Among crystals of space group P2: finding a crystal with a given formation energy

Among 8 crystals of space group P2, we looked for one with a formation energy of -3.0311 eV/atom, within 0.1000 eV/atom. The formation energy was calculated with MACE-MPA-0+D3(BJ) in MACE, candidate by candidate.

The mean nearest-neighbour distance of every candidate was already known from earlier calculations. Here they are.

| candidate | mean nearest-neighbour distance (Å) |
|---|---|
| HfSiSnO6 | 1.7649 |
| In8As5P3 | 2.5909 |
| Sc2TaNbO8 | 1.9585 |
| ZrSiO4 | 1.7229 |
| YScTaNbO8 | 1.9725 |
| HfSi2SnO8 | 1.8237 |
| Ga8As5P3 | 2.3954 |
| Al8As5P3 | 2.3942 |

The choice followed earlier results for crystals of space group P2. In these, the formation energy was mostly higher where the mean nearest-neighbour distance was larger. A first calculation on Ga8As5P3 gave a formation energy of -0.3549 eV/atom. Above the target. A crystal with a smaller mean nearest-neighbour distance was needed. We took HfSiSnO6 (1.7649 Å), which gave -2.5890 eV/atom. Too high. The next candidate needed a smaller mean nearest-neighbour distance. ZrSiO4 had 1.7229 Å and gave -3.0790 eV/atom. This was the one. It met the target of -3.0311 eV/atom, and the search ended after three runs.